### The shear strain between [001] and [010] at which YScInN3 (Cm) reaches a target mean nearest-neighbour distance

Which shear strain between [001] and [010] gives YScInN3 (Cm) a mean nearest-neighbour distance of 2.2682 Å, within 0.0009 Å? We address this with PBEsol calculations in VASP. Calculations are available only at 0, +1.5, +3 and +4.5 %.

At 0 %, the first calculation yields 2.2742 Å. A value that is too high results from the first, extreme setting. Only the settings on one side stay in play. +1.5 % follows and gives 2.2686 Å. The search is complete after two runs, as this result lies within the tolerance.